## Finding a given formation energy among crystals that contain ruthenium

The question is which of 14 crystals that contain ruthenium has a formation energy of -0.3655 eV/atom, within 0.0400 eV/atom. The formation energy is calculated with PBEsol in VASP, one candidate at a time.

The mean nearest-neighbour distance for each candidate, from earlier calculations:

| candidate | structure | mean nearest-neighbour distance (Å) |
|---|---|---|
| ScNbFeRu | P4mm | 2.6495 |
| CoPtRuSi6 | I4mm | 2.3638 |
| Pt3RuSi3Ge | R3 | 2.4754 |
| TiCoRuSi6 | I4mm | 2.3948 |
| FeRuSi4 | R-3m | 2.3192 |
| Ta4Ru3Os | C2 | 2.6737 |
| Sr2NbRuO6 | P4/mbm | 2.0839 |
| PtIr2RuSi4 | Pm | 2.4128 |
| CoPt2RuSi4 | Pm | 2.3480 |
| TiAlRhRu | P4mm | 2.5939 |
| CoRhRu | I4mm | 2.5359 |
| Ru3Mo | Pmmm | 2.6610 |
| Zr3Ru2MoSi3 | Amm2 | 2.5648 |
| AlRuMo2 | Heusler | 2.6703 |

Earlier results for crystals that contain ruthenium show that those with a larger mean nearest-neighbour distance mostly have a higher formation energy. I used this to choose the candidates.

1. I started with Zr3Ru2MoSi3. Its formation energy comes out as -0.9207 eV/atom.
2. Since the value is too low, the next choice is Ta4Ru3Os, whose mean nearest-neighbour distance is larger at 2.6737 Å. The result is -0.1975 eV/atom.
3. A straight line through the last two results puts the target at a mean nearest-neighbour distance of about 2.6484 Å. Of those left, ScNbFeRu comes nearest (2.6495 Å), and it gives -0.3430 eV/atom.

So this crystal is the one that was wanted, and no further candidates need to be checked.